# Sc2O3 (R3m): choosing the strain along [11-20] under uniaxial stress to obtain a given uniaxial stress

For Sc2O3 (R3m), the aim is a uniaxial stress of -3.4 GPa, within 0.3 GPa, and the quantity to be varied is the strain along [11-20] under uniaxial stress. The calculations were carried out at the PBE level in VASP 6.6.1. Calculations are, however, available only at -2.4, -1.2, +1.2 and +2.4 %, so the answer must be drawn from these settings alone.

At +1.2 %, the calculation yields 1.5 GPa. -1.2 % is the setting taken next. The reasoning is straightforward: the value is at present too high, and more stretching needs more tensile stress. At -1.2 % the calculation gives -1.6 GPa.

A straight line through the last two runs reaches the target at about -2.6 %. The nearest available setting is -2.4 %, which gives -3.4 GPa. With the target met to within the tolerance, nothing further is required.